Which of 14 crystals of space group P3m1 that contain nitrogen has a mean nearest-neighbour distance of 1.8430 Å, within 0.0200 Å, is determined by calculating the mean nearest-neighbour distance of one candidate at a time with MACE-MPA-0 in MACE 0.3.16.

The table below gives the known mean atomic mass of every candidate.

```
candidate  mean atomic mass (u)
ScAl2BN4                     21
Zr3Mo3CN5                    54
AlB5N6                       14
Ta2Nb3CN4                    71
AlGa5N6                      38
TiRuMo2N4                    50
MgHfN2                       58
TaNb3N4                      64
Ta3Nb5N8                     70
TiWCN                        64
HfCr2WN4                     65
Ga5InN6                      46
Ga3PN2                       45
Sc2Al3BN6                    22
```

Earlier results show that for crystals of space group P3m1 that contain nitrogen the mean nearest-neighbour distance is mostly larger when the mean atomic mass is higher. The choice of candidates follows this trend.

1. For the first candidate, Ta3Nb5N8, the mean nearest-neighbour distance comes out as 2.2222 Å.
2. This is above the target, so a crystal with a lower mean atomic mass is taken next: Sc2Al3BN6, with a mean atomic mass of 22 u. It gives 1.8465 Å.

With this result the target of 1.8430 Å is met within the tolerance, and the search among the crystals ends here.